Adjusting biaxial strain in the (100) plane to reach a target density in Nb2AuBiO6 (Pmm2)

The aim is to find the biaxial strain in the (100) plane at which the density of Nb2AuBiO6 (Pmm2) reaches 8.976 g/cm³, within 0.030 g/cm³, using PBEsol calculations in VASP 6.6.1. The available settings are -4.5, -3, -1.5 and 0 %, and runs at settings in between are not possible.

A first run at 0 % comes out at 8.798 g/cm³.

At present the value is too low. Physics tells us that stretching a crystal usually lowers its density, so -1.5 % comes next. Its result is 8.973 g/cm³.

Being within the tolerance, this result concludes the search.